## Ge4TeSe3 (R3m): share of Ge replaced by Pb needed for a given density

At which share of Ge replaced by Pb does Ge4TeSe3 (R3m) have a density of 6.9 g/cm³? Tolerance 0.1 g/cm³. Runs use PET-MAD-S 1.6 in UPET 0.3.1. Settings are limited to 0, 50, 75 and 100 %. Other values cannot be run.

Initial setting 100 %. Got 7.8 g/cm³.
The first run used the setting at one end of the range. Its value was too high. Only settings on one side are left, so 75 % is next. It gives 7.2 g/cm³.
Closer, still short. Further to 50 %. Result: 6.5 g/cm³.
The search ends here. The results for 50 % and 75 % bracket 6.9 g/cm³, but both miss the tolerance. 75 % comes closest with 7.2 g/cm³. A line through the two results hits 6.9 g/cm³ near 64 %.

All runs so far, in the order they were made:

| share replaced (%) | density (g/cm³) |
|---|---|
| 100 | 7.8 |
| 75 | 7.2 |
| 50 | 6.5 |